Using SCAN in VASP, candidates from 8 crystals of space group Cm that contain sulfur are calculated one after another to find a minimum direct gap of 1.77 eV, within 0.05 eV. Structures used here come from an earlier relaxation with PBEsol. Each candidate's mean atomic mass, known beforehand, appears in the table below.

| candidate | mean atomic mass (u) |
|---|---|
| ZnCd4SeS4 | 72.2 |
| Zn4S3O | 46.7 |
| Sn4Se3S5 | 72.7 |
| MgZn3S4 | 43.6 |
| SnPb5Se3S3 | 124.0 |
| Cd4HgS5 | 81.1 |
| AlGaS3 | 38.6 |
| Ge3TeSeS | 76.1 |

Earlier results for crystals of space group Cm that contain sulfur show that those with a higher mean atomic mass mostly have a smaller minimum direct gap, and this guides the choice. First in line is Zn4S3O, whose minimum direct gap is 1.16 eV. With the result too low, AlGaS3 is chosen for its lower mean atomic mass of 38.6 u. It yields 1.74 eV. Its value matches the target of 1.77 eV within the tolerance, so the search ends here.